It is to be found which of 10 films with (100) faces reaches an ionisation energy of 7.580 eV to within 0.100 eV. For this, PBEsol calculations in CP2K 2026.2 are run on one candidate at a time. Prior to these calculations, all structures were relaxed with HSE06. Below, the candidates are listed together with their band gap, known from earlier calculations.

```
candidate	crystal structure	film	band gap (eV)
SrAlGaSe4(100)	P4/nbm	15.3 Å	1.9
Cd4HgTe4Se(100)	Imm2	4.5 Å	2.0
Zn2GeSnAs4(100)	I-4	8.6 Å	0.2
TaZn2N3(100)	Cmc2_1	9.7 Å	2.3
Ba2Cu2O3(100)	C2/m	12.9 Å	1.7
TeO2(100)	P2_12_12_1	6.4 Å	2.6
HfO2(100)	P2_1/c	5.0 Å	3.7
CdHg2Se2S(100)	Cmc2_1	6.4 Å	1.5
Sr3SiO(100)	Pnma	14.1 Å	0.3
ZnCd4Te4Se(100)	I-4m2	6.7 Å	1.3
```

Earlier results for films with (100) faces show that those with a larger band gap mostly have a higher ionisation energy. This trend is used to guide the choice of candidates.

A first calculation was made for CdHg2Se2S(100), giving 5.773 eV.

The value is too low. The search moves to a larger band gap. For TeO2(100), with 2.6 eV, the result is 6.363 eV.

To bring the result up, a candidate with a larger band gap is needed. The next calculation is for HfO2(100), with a band gap of 3.7 eV, and gives 7.566 eV.

The result matches the target, 7.580 eV, and this crystal is accepted. The search is completed after three runs.